## Searching crystals of space group Pmmm that contain oxygen for a wanted bulk modulus

The task: find, among 12 crystals of space group Pmmm that contain oxygen, one with a bulk modulus of 234 GPa, to within 2 GPa. Each candidate is calculated separately with SevenNet-0 in SevenNet. Each candidate's formation energy has been calculated before. The values are listed below.

\begin{tabular}{lr}
\hline
candidate & formation energy (eV/atom) \\
\hline
HfTa2NbO8 & -2.799 \\
TaRuO4 & -1.917 \\
SnSiO4 & -1.925 \\
Hf2GeSnO8 & -2.584 \\
HfTa3O8 & -2.826 \\
ZrHf2SnO8 & -3.044 \\
KNaTaNbO6 & -2.565 \\
Zr2SiSnO8 & -2.589 \\
ZrHfSiGeO8 & -2.612 \\
BaSrTiNbO6 & -2.977 \\
HfTi2NbO8 & -3.021 \\
TiSi2SnO8 & -2.390 \\
\hline
\end{tabular}

We use a trend from earlier results. In crystals of space group Pmmm that contain oxygen, the bulk modulus is mostly higher when the formation energy is higher.

1. We start with Zr2SiSnO8. The result is 210 GPa.
2. This is too low. So the next crystal should have a higher formation energy. We take SnSiO4, with formation energy −1.925 eV/atom. It gives 219 GPa.
3. The result is below the target. Next: a crystal with a higher formation energy, namely TaRuO4 (−1.917 eV/atom). Result: 233 GPa.

The result is within the tolerance of the target. We have found the crystal.